## Films that contain carbon with a prescribed ionisation energy

Which of the 8 films that contain carbon has an ionisation energy of 5.4 eV, within 0.1 eV, is found by calculating candidates in turn with SCAN in VASP. Before these calculations, the structures were relaxed with r2SCAN. Earlier calculations give the band gap for each candidate, as listed below.

| candidate | crystal structure | film | band gap (eV) |
|---|---|---|---|
| CO2(100) | P4_12_12 | 8.1 Å | 5.35 |
| GeSiC2(100) | P-4m2 | 7.9 Å, H-capped | 2.43 |
| CaC2(001) | I4/mmm | 15.8 Å | 1.90 |
| MgC2(001) | I4/mmm | 16.9 Å | 2.37 |
| Mg2C(110) | antifluorite | 7.7 Å | 0.46 |
| Na2PtC2(11-20) | P-3m1 | 4.5 Å | 0.94 |
| CaCd2C3N6(010) | C2/m | 5.3 Å | 2.66 |
| SiC(110) | zinc blende | 4.6 Å, H-capped | 3.08 |

The choice is guided by earlier results for films that contain carbon: in these, a larger band gap mostly comes with a higher ionisation energy.

The first candidate is CO2(100). Its ionisation energy comes out at 8.8 eV.

Since the value exceeds the target, we move to a smaller band gap and take CaCd2C3N6(010), whose band gap is 2.66 eV. The result is 5.4 eV.

The result is within the tolerance, so this is the crystal that was looked for.